## Searching among crystals that contain gallium for a target minimum direct gap

Here we search 9 crystals that contain gallium for a minimum direct gap of 1.807 eV within 0.070 eV. We run r2SCAN+D3(BJ) calculations in VASP 6.6.1, one candidate after the other.

The table below lists the volume per atom of each candidate, taken from earlier calculations.

| candidate | structure | volume per atom (Å³) |
|---|---|---|
| AlGaB2N4 | Cm | 8.238 |
| GaB3N4 | C2/m | 9.960 |
| GaSb | wurtzite | 28.360 |
| Ga2InSe3 | Cm | 26.146 |
| GaInTe2 | R3m | 33.109 |
| GaIn5Se4S2 | Cm | 27.691 |
| GaTe | R-3m | 30.391 |
| GaIn3Te4 | Pm | 34.447 |
| GaAlAs2 | Cm | 22.513 |

For crystals that contain gallium, earlier results give a useful rule: the volume per atom and the minimum direct gap mostly move in opposite directions, so a larger volume per atom points to a smaller minimum direct gap. We let this guide the search.

The first candidate is Ga2InSe3, and its minimum direct gap comes out as 1.073 eV.

Too low. We therefore choose GaAlAs2, with a smaller volume per atom of 22.513 Å³, and obtain 1.499 eV.

Since we are below the target, we move to a smaller volume per atom. The candidate is GaB3N4 (9.960 Å³), and it gives 2.261 eV.

After three runs, the search ends without a match. The results so far, together with the rule that guided the search, place the wanted crystal at a volume per atom between 9.960 Å³ and 22.513 Å³, but none of the untried candidates falls in that range. The closest result was that of GaAlAs2, at 1.499 eV.